## Target minimum direct gap of SrCaO4 (I422): determination of the required strain along [001] under uniaxial stress

The strain along [001] under uniaxial stress at which the minimum direct gap of SrCaO4 (I422) reaches 2.952 eV within 0.010 eV is sought. It is determined by PBEsol calculations with Quantum ESPRESSO. Only -1.5, 0, +1.5 and +3 % are supported as settings for new runs.

The calculation at 0 % yields 3.025 eV. Since the result is too high and one run does not show the direction, +1.5 % is tried next. The result is 2.951 eV. This result lies within the tolerance of the target value, so no further runs were made.